**Search over biaxial strain in the (0001) plane for a set density in YGa4InN6 (P3m1)**

For YGa4InN6 (P3m1), the question is which biaxial strain in the (0001) plane gives a density of 6.05 g/cm³, to within 0.01 g/cm³. It is answered with PBEsol calculations in VASP 6.6.1. Runs can be performed only at -1.5, -1, -0.5 and 0 %.

First run: 6.10 g/cm³ at -1 %.

Because stretching a crystal usually lowers its density, a value that is too high points towards -0.5 %. That setting yields 6.05 g/cm³. That is close enough to 6.05 g/cm³, and the search finishes here.